## Finding a crystal with a set mean nearest-neighbour distance among crystals that contain indium

My aim is a crystal among 9 crystals that contain indium with a mean nearest-neighbour distance of 1.7492 Å, give or take 0.0300 Å. I run PET-OMat-S calculations in UPET 0.3.1 for one candidate after another. Here is the mean atomic mass of every candidate, known in advance.

```
candidate     structure  mean atomic mass (u)
InW3              Fm-3m                166.58
InCu2Au2           P3m1                127.17
Y4Sc2GaInN8          Cm                 46.38
AlIn5P6            Pmm2                 65.58
Li4InAgSi2         R-3m                 38.33
InBP2             P-4m2                 46.89
AlGaIn2As2P2         Pm                 67.27
In4AgAu          P4/mmm                127.35
Al3InB2N6          P3m1                 25.12
```

For crystals that contain indium, the mean nearest-neighbour distance is mostly larger where the mean atomic mass is higher, according to earlier results. This guided my choice. I started with AlIn5P6. Its mean nearest-neighbour distance comes out as 2.5092 Å. Since the result is too high, I moved to Al3InB2N6, whose mean atomic mass is lower at 25.12 u. The result is 1.7539 Å. This is the crystal I was looking for, so the search ends after two runs.